Among 13 crystals of four elements, one with a minimum optical phonon frequency of 48.9 cm⁻¹, within 3.0 cm⁻¹, is sought. Calculations use PET-OMAD-S+D3(BJ) in UPET, for one candidate at a time.

The bulk modulus of each candidate is known from earlier calculations. The values are listed below.

| candidate | structure | bulk modulus (GPa) |
|---|---|---|
| Be3CdSe3S | R3m | 76.54 |
| AsPTe2Se | R3m | 55.69 |
| YAl4GaN6 | Cm | 177.14 |
| Al3AsPN | P3m1 | 97.81 |
| GaB2Sb2As | Imm2 | 93.32 |
| MgZnHgS3 | P3m1 | 66.66 |
| WMo2Se4S2 | Cm | 73.84 |
| Al4GaInN6 | Cm | 187.53 |
| AlGaInP3 | P3m1 | 78.91 |
| LiInW2O8 | P2 | 117.04 |
| YSc2In2N5 | R3m | 186.85 |
| Zn2Cd2Te3Se | C2 | 52.04 |
| MgBeHgS3 | P3m1 | 68.08 |

Among crystals of four elements, earlier results link a higher bulk modulus to a higher minimum optical phonon frequency in most cases. This guides the search.

The first candidate is MgBeHgS3. Its minimum optical phonon frequency comes out at 35.9 cm⁻¹. Too low. The next candidate should have a higher bulk modulus. Al3AsPN, at 97.81 GPa, gives 73.4 cm⁻¹. A straight line through the last two results puts the target at a bulk modulus of about 78.39 GPa. Of the crystals left, AlGaInP3 comes nearest, with 78.91 GPa. It gives 49.9 cm⁻¹. This is the crystal that was sought.